Our aim was to identify, among 12 crystals that contain europium, a crystal with a shear modulus of 73.0 GPa to within 3.0 GPa. Each candidate's shear modulus was calculated in turn with MACE-MPA-0 in MACE. Earlier calculations have already given the mean nearest-neighbour distance for every candidate, and these values are collected in the following table.

```
candidate,mean nearest-neighbour distance (Å)
SrEuTeSe (R3m),3.1678
Eu2Al5GaPt2 (Amm2),2.6357
EuZn2AlPt (Imm2),2.6854
EuTi2PbO6 (P4/mmm),2.1293
BaEuTi2O6 (P4/mmm),2.1413
EuTiSO2 (P4/mmm),2.2288
CaEuTi2O6 (P4/mmm),2.1169
KEuAl2Au2 (Cm),2.8207
BaEuO2 (P4/mmm),2.6923
SrEu3O4 (Pm-3m),2.5600
SrEuTi2O6 (P4/mmm),2.1321
EuAl2GaAs (P3m1),2.6690
```

For crystals that contain europium, previous results indicate that the shear modulus tends to be lower where the mean nearest-neighbour distance is larger, and the choice of the next candidate followed this trend.

A first calculation, for EuAl2GaAs, yielded a shear modulus of 13.6 GPa. This is too low, so we turned next to a crystal with a smaller mean nearest-neighbour distance, namely CaEuTi2O6, whose mean nearest-neighbour distance is 2.1169 Å. It gave 102.4 GPa. A linear estimate from the latest two points places the target at a mean nearest-neighbour distance of about 2.2997 Å, and EuTiSO2, whose mean nearest-neighbour distance of 2.2288 Å is closest among those left, gave 71.3 GPa. That matches the target of 73.0 GPa, and the search was complete.